### Which biaxial strain in its plane gives VBrO (single layer) the wanted work function

Problem: at which biaxial strain in its plane does the work function of VBrO (single layer) reach 5.213 eV, within 0.010 eV? I answer this with PBEsol calculations in VASP. I can only carry out calculations at 0, +1, +2 and +4 % and at no other setting.

My first calculation is at 0 %, and the result is 4.941 eV. I began with the setting at the end of the range. The value there is too low, so the remaining candidates all lie on one side, and I continue with +2 %, which gives 5.080 eV. A straight line through the last two runs reaches the target at about +3.9 %. The nearest available setting is +4 %, which gives 5.212 eV. That is close enough to the target of 5.213 eV, and I stop.

I collect all of these runs in the following table, in the order in which I made them.

```json
[
  {"strain (%)": 0, "work function (eV)": 4.941},
  {"strain (%)": 2, "work function (eV)": 5.080},
  {"strain (%)": 4, "work function (eV)": 5.212}
]
```